Finding the biaxial strain in the (0001) plane that gives HfNbO4 (R-3m) the wanted volume per atom

The question was at which biaxial strain in the (0001) plane the volume per atom of HfNbO4 (R-3m) comes to 10.257 Å³, within 0.010 Å³. I answered it by calculations with PBEsol in Quantum ESPRESSO 7.5. Please keep in mind that the runs are restricted to -3, -2, -1 and 0 %.

A first run at 0 % gave a value of 10.327 Å³.
With the result too high, I relied on the fact that stretching a crystal usually gives it more volume. That points towards -2 %, which gave 10.183 Å³.
A linear estimate from the last two runs places the target at about -1.0 %. I ran the nearest available setting, -1 %, and obtained 10.259 Å³.
With this result the target is met within the tolerance, after three runs.